# The minimum direct gap of crystals of three elements and the search for a target value

This part of the report searches 11 crystals of three elements for one with a minimum direct gap of 1.19 eV, within 0.20 eV, and the minimum direct gap of each candidate is calculated in turn with r2SCAN in VASP. For the structures, I used geometries that had been relaxed earlier with PBE. Each candidate is listed below together with its mean atomic mass, which was known in advance.

```
candidate	structure	mean atomic mass (u)
Li2WO4	spinel	37
InAgS2	I-42d	72
Ga5As2P3	I-4m2	59
Pb2SeS	Pmm2	131
RbAgO	I4/mmm	70
AlTlH4	P4/mmm	39
BeSO4	F-43m	18
ZnCdO2	P-6m2	52
HfWO5	Pmc2_1	63
Sc6AlN7	R-3m	28
In4AsP3	Amm2	78
```

Earlier results for crystals of three elements show that those with a higher mean atomic mass mostly have a smaller minimum direct gap, and this trend was used to guide the choice of candidates. I started with AlTlH4, and its minimum direct gap comes out as 3.37 eV. Since the result is too high, I chose a crystal with a higher mean atomic mass next, namely InAgS2 (72 u), and it gives 0.71 eV. A straight line through the last two results puts the target at a mean atomic mass of about 66 u. Of the remaining candidates, HfWO5 comes closest with 63 u, and it gives 2.83 eV. According to a straight line through the last two results, a mean atomic mass of about 70 u should meet the target. The closest of the remaining crystals is RbAgO, with 70 u, which gives 1.77 eV. Over four runs, no crystal with the desired properties turned up. According to the guiding rule and the values computed along the way, the mean atomic mass of the wanted crystal ought to lie between 70 u and 72 u, but none of the remaining candidates does. The nearest value we reached was InAgS2's, at 0.71 eV.